Calculations with PBE in ABINIT 10.8.3 locate the pressure at which the mean nearest-neighbour distance of Ta2O5 (Cmmm) comes to 1.949 Å, accepting a deviation of 0.001 Å. We compute this quantity only at 0, 2.5, 5 and 7.5 GPa.

The first run, at 7.5 GPa, gives 1.929 Å. With the current value too low, we turn to 5 GPa, because pressure usually brings the atoms closer together. This run yields 1.935 Å. A linear estimate from the last two runs puts the target near -0.8 GPa, so we run at 0 GPa, the closest available setting, and obtain 1.949 Å. With this value inside the tolerance around the target of 1.949 Å, the search concludes.